**Matching a required minimum direct gap within a set of crystals of space group C2**

The search covers 14 crystals of space group C2 and stops at one whose minimum direct gap is 5.94 eV, within 0.20 eV. Calculations use HSE06@PBE in GPAW 26.7.0, one candidate per run. The crystal structures were relaxed beforehand with a different method, PBEsol.

The known mean atomic mass of the candidates is as follows.

```
candidate     mean atomic mass (u)
ZrSi2GeO8                       29
LaYTa2O8                        60
NaLiIn4Ag2S8                    60
CO2                             15
SiGeSn2O8                       39
Pb2CO6                          58
Nb2ZnCdS7                       53
Ga4Te3Se3                       90
Ge2CO6                          28
LaAlSi2O7                       30
Al2GaIn2P5                      51
ZnHgSnSe2S2                     87
MgZnO2                          30
Li6HS2Cl                        14
```

The choice of candidate follows a trend from earlier results for crystals of space group C2: where the mean atomic mass is higher, the minimum direct gap is mostly smaller. Calculation of CO2 comes first and gives 10.10 eV. Since the value is above the target, a crystal with a higher mean atomic mass is chosen next. This is Nb2ZnCdS7, at 53 u, and it gives 1.65 eV. Too low. The next candidate, Ge2CO6, has a lower mean atomic mass of 28 u and gives 5.80 eV. The value meets the target 5.94 eV within the tolerance, so this crystal is the result of the search.